## Finding the biaxial strain in the (110) plane that gives Al5As2P3 (I-4m2) a set minimum direct gap

The task: find the biaxial strain in the (110) plane that gives Al5As2P3 (I-4m2) a minimum direct gap of 1.26 eV, within 0.01 eV. We calculate with PBEsol in the unnamed plane-wave code. Our data set gives results at -2.25, -1.5, -0.75 and 0 % only.

The search starts at -1.5 %, with a result of 1.32 eV. The value is too high. One run does not show which way to go, so we try -0.75 %. It gives 1.38 eV. Fit a straight line to the last two points. It predicts the target at about -2.25 %. At -2.25 %, the nearest setting, we obtain 1.27 eV. We are within the tolerance now, and the search stops after three runs.